Which of the films with (0001) faces has the wanted work function

The search covers 10 films with (0001) faces and seeks a work function of 3.493 eV, within 0.070 eV. Each step is one PBE calculation in VASP.

Each candidate's mean nearest-neighbour distance, as found in earlier calculations, is given in the table.

| candidate | crystal structure | film | mean nearest-neighbour distance (Å) |
|---|---|---|---|
| Ag2Au(0001) | CdI2 type | 14.5 Å | 2.9208 |
| Pt2Rh(0001) | – | 14 Å, Pt at the surface | 2.7402 |
| Co5Ag2(0001) | – | 14 Å, Ag at the surface | 2.4526 |
| Co2Rh(0001) | – | 12 Å, Rh at the surface | 2.4750 |
| CoCu2(0001) | P-3m1 | 6.3 Å | 2.5201 |
| Lu(0001) | – | 11 Å, Lu at the surface | 3.3695 |
| Sc(0001) | hcp | 10.3 Å | 3.1547 |
| Re(0001) | P6_3/mmc | 15.7 Å | 2.6918 |
| Cu(0001) | – | 15 Å, Cu at the surface | 2.5544 |
| LiLu(0001) | – | 11 Å, Li at the surface | 3.2837 |

Since earlier results for films with (0001) faces mostly pair a larger mean nearest-neighbour distance with a smaller work function, the search is guided by the mean nearest-neighbour distance.

The search starts with Re(0001), which gives 5.051 eV. The value exceeds the target, so the choice moves to a larger mean nearest-neighbour distance. LiLu(0001) (3.2837 Å) gives 2.788 eV. A linear estimate puts the target at a mean nearest-neighbour distance of about 3.0993 Å. Sc(0001), at 3.1547 Å, is the nearest remaining candidate and gives 3.450 eV. This matches the target of 3.493 eV, so this crystal is the one sought. The search ends after three runs.